A search of crystals that contain nickel for a given maximum atomic spin moment

Out of 9 crystals that contain nickel, I looked for one with a maximum atomic spin moment of 2.829 μB, within 0.100 μB. Each candidate was calculated in turn using optB88-vdW in VASP 6.6.1. The geometries come from an earlier relaxation with PBEsol. The table below lists the density of states near the Fermi level of each candidate, taken from earlier calculations.

```
candidate    structure  DOS within 0.2 eV of the Fermi level (states/eV per atom)
MgMn2Ni4Si        R-3m                                                      0.662
Fe2CoNi4Pt        Pmmm                                                      0.683
MnCoNi2           P2/m                                                      1.362
Co2NiPd         P2_1/m                                                      1.121
MnCoNiPt          Pmmm                                                      1.094
MnFe2Ni2Pt3       Pmmm                                                      0.905
Ni3Pd2Pt3         P4mm                                                      1.547
NiPd              R-3m                                                      1.557
FeNi              R-3m                                                      1.173
```

For crystals that contain nickel, earlier results suggest that a higher density of states near the Fermi level usually goes with a smaller maximum atomic spin moment. This trend helped to decide which candidate to try next. The calculation for MnFe2Ni2Pt3, the first candidate, gives 3.208 μB. As this is too high, a crystal with a higher density of states near the Fermi level was needed, and MnCoNiPt, at 1.094 states/eV per atom, gives 2.845 μB. Since this is within the tolerance, the search ended here with the crystal that was being looked for, having needed two runs.